The task is to find the biaxial strain in the (10-10) plane that brings the band gap of GaAlN2 (P3m1) to 2.79 eV within 0.01 eV. To this end, calculations were performed with LDA in SIESTA. It should be noted that results can be obtained only at 0, +0.5, +1 and +1.5 %.

The initial run was made at +1 % and produced 2.71 eV. The value falls short of the target, but from one run it cannot be told which way to go. A second calculation at +1.5 % was carried out for this reason and yielded 2.61 eV.

A linear estimate from the last two results places the target at about +0.60 %. The run was made at +0.5 %, the closest setting available, and yielded 2.80 eV. This value agrees with the target of 2.79 eV within the tolerance, and the search ends here.